The biaxial strain in the (001) plane required for the volume per atom of K2TaNbO6 (P4mm) to reach 12.592 Å³, within a tolerance of 0.020 Å³, is located by a series of PET-MAD-S 1.6+D3(BJ) runs in UPET. The accessible settings were limited to -1.6, -0.8, 0, +0.8 and +1.6 %, and no intermediate values were considered.

A value of 12.768 Å³ results from the initial calculation at 0 %. Because stretching a crystal usually gives it more volume and the current value was too high, −0.8 % was chosen for the next run, giving 12.670 Å³. A straight line through the last two runs reaches the target at about −1.44 %. The nearest available setting, −1.6 %, gives 12.592 Å³. The tolerance is therefore satisfied, and the search was completed after three runs.